Search over strain along [0001] under uniaxial stress for the target mean nearest-neighbour distance of SiGe3 (P-6m2)

We looked for the strain along [0001] under uniaxial stress at which the mean nearest-neighbour distance of SiGe3 (P-6m2) comes to 2.3793 Å, allowing a tolerance of 0.0010 Å. Each run used LDA in CP2K 2026.2. Bear in mind that we can only look at -2, -1, 0, +1 and +2 %, since those are the settings for which runs can be done here.

Starting from −2 %, the first result is 2.3718 Å. The value so far is too low. Since stretching a crystal usually moves its atoms apart, the next setting to try is 0 %, which gives 2.3845 Å.

A straight-line estimate through the last two runs lands at about −0.8 %. Since −1 % is the nearest available setting, that was run next, giving 2.3792 Å. That meets the target within the tolerance, which ends the search after three runs.